Sought is the biaxial strain in the (001) plane at which MgCdGe2P4 (I-4) has an in-plane stress of −2.2 GPa, within 0.2 GPa. Calculations with PBEsol in Quantum ESPRESSO are used. Results can be obtained at -2.4, -1.2, +1.2 and +2.4 % and at no intermediate or additional settings.

The calculation at −1.2 % yields −1.1 GPa. It is known that more stretching needs more tensile stress. With the current value too high, −2.4 % was therefore chosen next, and −2.3 GPa was obtained.

This result lies within the tolerance of the target value, so no further runs were made. An exact −2.2 GPa would correspond to about −2.30 %, as interpolated between the runs.